Our target is a mean nearest-neighbour distance of 3.4569 Å for CaPb3 (Cu3Au type), within 0.0070 Å, and the setting to vary is the share of Pb replaced by Sn. Each run is a revTPSS calculation in VASP. The choice is limited, as the calculations can be carried out only at 0, 33.3, 66.7 and 100 %.

At 33.3 %, the starting point, the result is 3.4114 Å. So far the value is too low, and with a single run there is no telling which direction helps. At 66.7 %, the second run gives 3.3688 Å. The step took us in the wrong direction. Going the other way, to 0 %, yields 3.4583 Å. The run at 0 %, with 3.4583 Å, meets the target, so we can stop after three runs. To hit 3.4569 Å exactly, interpolation between the runs suggests a setting of about 1.0 %.